The question here is which biaxial strain in the (11-20) plane brings the volume per atom of Cu (hcp) to 11.234 Å³ within 0.020 Å³. It is answered with LDA calculations in CP2K 2026.2. The choice is limited to 0, +1, +2 and +3 %, because runs were possible only at these settings.

At 0 %, the first calculation gives 11.113 Å³. Up to this point the value was too low. It is known that stretching a crystal usually gives it more volume, so the search moved to +2 % and obtained 11.385 Å³. The last two runs give a linear estimate of about +0.9 %. The nearest setting to this is +1 %, where the result is 11.241 Å³. This is within the tolerance, so the search ended after three runs.